This search looked for the thickness of a film with (010) faces at which MoSi2C3 (Imm2) had a density of states near the Fermi level of 0.344 states/eV per atom, within 0.010 states/eV per atom. All runs used PBE in CP2K. All structures used here had first been relaxed with PBEsol. Runs were limited to 4.8, 9.6, 14.4 and 19.2 Å, and the answer was sought among these settings only.

The search began with a run at 14.4 Å and a result of 0.375 states/eV per atom. Because the value was too high and one run could not tell the direction, the next run was placed at 9.6 Å. It gave 0.342 states/eV per atom. That result was close enough to 0.344 states/eV per atom, so the search stopped after two runs.